The question here is at which share of Co replaced by Zn the lattice parameter a of CoCuSn2 (P-3m1) reaches 4.053 Å, within 0.002 Å. We answer it with r2SCAN calculations in VASP. The available settings are limited to 0, 11.11, 16.67 and 25 %.

We start at 11.11 % and get 4.034 Å. Too low so far. To see which way the value moves, we make a second run at 0 %, which gives 3.998 Å. A straight line through the last two runs reaches the target at about 17.0 %. The nearest setting available is 16.67 %, which gives 4.053 Å. The result falls within the tolerance, so the search is finished after three runs.